**A screen of crystals that contain zinc by Young's modulus**

The question addressed here is which of 12 crystals that contain zinc reaches a Young's modulus of 64.3 GPa, allowing a deviation of 3.0 GPa. Candidates were calculated singly with vdW-DF-cx in SIESTA.

Values of the formation energy from earlier calculations are available for all candidates and are shown in the table.

| candidate | formation energy (eV/atom) |
|---|---|
| ZnGeN2 (R3m) | -0.34 |
| Cu2ZnSnS4 (I-42m) | -0.59 |
| MgZnSe2 (R-3m) | -0.90 |
| MgZnSe2 (P3m1) | -0.94 |
| CaZnTe2 (R-3m) | -0.89 |
| Zn4TeSe3 (P-43m) | -0.53 |
| Zn2NiCu (Pmmm) | -0.21 |
| ZnPbSeS (R3m) | -0.64 |
| Zn6Mo (Fm-3m) | 0.03 |
| MgZn4Se2S3 (R3m) | -0.87 |
| Zn4Te3Se (P-43m) | -0.37 |
| TiZnCu2S4 (I-42m) | -0.91 |

The selection is guided by earlier results for crystals that contain zinc: in these, a higher formation energy mostly goes with a higher Young's modulus.

The value obtained for Zn4TeSe3, the starting candidate, is 60.4 GPa. The next candidate is Zn4Te3Se, selected for its higher formation energy of -0.37 eV/atom, since the previous value was too low. Its result is 62.4 GPa. This crystal meets the target within the tolerance and is the one sought.